At what strain along [001] under uniaxial stress does the mean nearest-neighbour distance of Cs2AgSbCl6 (Fm-3m) come to 2.916 Å, within 0.002 Å? To find out, calculations were run with PBE in Quantum ESPRESSO. Calculations are available only at the settings -3, -2, -1 and 0 %.

At -3 %, the first calculation yields 2.878 Å. At this stage the value was too low. It is known that stretching a crystal usually moves its atoms apart. The search therefore turned to -1 %, and the result was 2.907 Å. A straight line through the last two runs reaches the target at about -0.4 %. The nearest available setting is 0 %, which gives 2.916 Å. At 0 %, the value of 2.916 Å lies within the tolerance, so 0 % is the answer. In total, three runs were needed.